We ask at which biaxial strain in the (110) plane the Fermi velocity of MnPt (P4/mmm) reaches 5.81 ×10⁵ m/s, within 0.01 ×10⁵ m/s, and answer this with PBEsol calculations in SIESTA 5.4.2. Runs are available at -1, -0.5, 0, +0.5 and +1 % and at no other settings.

The first run, at 0 %, gives 5.90 ×10⁵ m/s.

The result is above the target, but from one run the direction to take is unclear. A run at -0.5 % gives 5.81 ×10⁵ m/s.

This meets the target of 5.81 ×10⁵ m/s within the tolerance, which concludes the search.